## Tuning the biaxial strain in the (001) plane to reach a chosen band gap in KNaGeF6 (F-43m)

Take KNaGeF6 (F-43m). We change its biaxial strain in the (001) plane until the band gap is 8.08 eV, within 0.01 eV. The calculations are HSE06@PBE, done in GPAW 26.7.0. One point on the geometry. The structures come from an earlier relaxation with PBE. Nothing between the listed points is computed. The available settings are -1.5, -1, -0.5 and 0 %.

At 0 %, the first run gives 8.03 eV. At the extreme setting used first, the computed value is too low. The remaining settings lie on a single side, and -1 % is taken next. It gives 8.08 eV. That is close enough to the target. The search took two runs.